**Finding the biaxial strain in its plane that gives WSeS (single layer) the wanted minimum direct gap**

For WSeS (single layer), the minimum direct gap should come to 2.41 eV, within 0.03 eV, and the task is to find the biaxial strain in its plane that does this. Calculations are made with GLLB-SC in GPAW. These calculations start from structures relaxed earlier with r2SCAN. Runs are possible only at the following settings: -1.6, -0.8, 0, +0.8 and +1.6 %.

Starting at +0.8 %, the calculation gives 2.10 eV. That is lower than wanted. A second run at 0 %, to find the direction, gives 2.26 eV.

Linearly, the last two runs point to about −0.75 %. The run at −0.8 %, as close as the settings allow, gives 2.40 eV. This lies within the tolerance of the target, so the search ends here.